I looked for a density of 5.9 g/cm³, within 0.1 g/cm³, among 10 crystals of space group Cmm2 that contain oxygen. Each candidate was calculated in turn, using PBE in SIESTA 5.4.2. The mean atomic mass is already known for every candidate. Here it is:

```
candidate   mean atomic mass (u)
Nb2WMoO8                   49.47
Nb2IrWO8                   57.49
TiTa2NbO8                  52.56
SiGeSn2O8                  38.84
TiNbMo2O8                  38.39
ZrHf2TiO8                  52.01
Nb2RuWO8                   49.89
Ba3ZrTi2O9                 49.53
TiNbW2O8                   53.04
TiNbV2O8                   30.89
```

The choice follows a trend seen for crystals of space group Cmm2 that contain oxygen: where the mean atomic mass is higher, the density is mostly higher too.

1. The first candidate was TiTa2NbO8. Its density came out at 7.5 g/cm³.
2. The result was above the target. So I went to a lower mean atomic mass and chose SiGeSn2O8 (38.84 u). That gave 5.9 g/cm³.

This one fits, so I stopped here.